Tuning the mean nearest-neighbour distance of KScSn2O6 (Amm2) through the pressure

At which pressure does the mean nearest-neighbour distance of KScSn2O6 (Amm2) reach 2.0707 Å, within 0.0020 Å? Calculations with r2SCAN in VASP 6.6.1 should answer this. Calculations can be done at 0, 4, 8 and 16 GPa and at no other setting.

A first run at 0 GPa comes out at 2.0940 Å. We are too high at the moment. Since pressure usually brings the atoms closer together, 4 GPa is the sensible next step. It comes out at 2.0819 Å. Going by a straight line through the last two results, the target should be near 7.7 GPa. At 8 GPa, the nearest setting, we get 2.0697 Å. Good enough. The search is finished.